Which biaxial strain in the plane normal to [111] gives Al (fcc) a pressure of 0.6 GPa, within 0.2 GPa, is the question here, and calculations with PBEsol in the unnamed code settle it. Runs are available at -2.5, -1.67, -0.83, +0.42 and +1.25 % and at no other settings.

We begin at +1.25 % and obtain -1.0 GPa.

The search now has a value that is too low. Because stretching a crystal lowers the pressure in it, it turns to -0.83 %, and this run produces 0.7 GPa.

This meets the target of 0.6 GPa within the tolerance, so no further runs are needed.

Interpolating between the runs, we expect exactly 0.6 GPa at about -0.708 %.